**Mean nearest-neighbour distance of TaN (WC type) as a function of strain along [0001] under uniaxial stress**

The aim was to find the strain along [0001] under uniaxial stress for which the mean nearest-neighbour distance of TaN (WC type) equals 2.233 Å within 0.002 Å. All runs used PET-MAD-S 1.6 in UPET. Calculations are available only at the following settings: 0, +1.5, +3 and +4.5 %.

An initial calculation at 0 % yields 2.222 Å.

Because stretching a crystal usually moves its atoms apart, a value that is too low indicates on which side the target lies. The next run was therefore made at +1.5 % and yielded 2.234 Å. This lies within the tolerance of the target value, and the search therefore stops here.